Among 8 crystals of three elements, one with a band gap of 2.67 eV within 0.20 eV is sought. HSE12s calculations in VASP, one candidate at a time. Geometries come from a relaxation with HSE06+D3. Each candidate with its mean atomic mass, known beforehand:

| candidate | structure | mean atomic mass (u) |
|---|---|---|
| H3CF | P2_1/c | 6.81 |
| PbH3F | Pnma | 45.84 |
| SiSeS | P2/m | 46.37 |
| As2Te2S | R-3m | 87.42 |
| GeSeS | Pc | 61.22 |
| Ca2Al2Se5 | P-3m1 | 58.78 |
| GeH3F | P2_1/c | 18.93 |
| GeSeS | P2_1/c | 61.22 |

Earlier results for crystals of three elements show that a higher mean atomic mass mostly goes with a smaller band gap. This guides the choice of candidates. The first candidate, As2Te2S, gives 0.98 eV. Since the result falls short, the next pick has a lower mean atomic mass: GeSeS (Pc) at 61.22 u, yielding 2.79 eV. Close enough to 2.67 eV, so this is the crystal sought.